TiSi2 (Fddd) and strain along [010] under uniaxial stress: a step-by-step search for a wanted uniaxial stress

This search asks which strain along [010] under uniaxial stress gives TiSi2 (Fddd) a uniaxial stress of 3.515 GPa, with a tolerance of 0.400 GPa. The answer comes from a series of calculations with PET-OMat-S in UPET 0.3.1. Only -1.5, -0.75, +0.75 and +1.5 % are available as settings for the runs, and any answer must be chosen from among them.

A first run at +0.75 % gives us 1.737 GPa. Because the current value is too low, we need to push it the other way. Here a basic physical fact helps: more stretching needs more tensile stress. Following it, we choose +1.5 % and obtain 3.443 GPa. This is close enough to 3.515 GPa to count as a match, so no further runs are needed. In total we made two runs.